**Determination of the pressure at which Ge2PbC (P3m1) attains a given mean nearest-neighbour distance**

For Ge2PbC (P3m1), the mean nearest-neighbour distance depends on the pressure. The aim is to find the setting that gives 2.1937 Å within a tolerance of 0.0030 Å, and LDA calculations in SIESTA are used for this. The settings at which a calculation may be performed are restricted to 0, 2, 4 and 6 GPa.

At 0 GPa, the calculation yields 2.2258 Å. It is known that pressure usually brings the atoms closer together. With the current value too high, the setting is therefore moved to 4 GPa, and 2.1983 Å is obtained. The change was in the right direction but too small. A run at 6 GPa, further along, yields 2.1858 Å. Between 4 GPa and 6 GPa, which are neighbours among the available settings, the result passes through 2.1937 Å. Neither value is within the tolerance, however. The setting 4 GPa comes closest, giving 2.1983 Å. If a straight line is drawn between the two results, the target is met at about 4.7 GPa.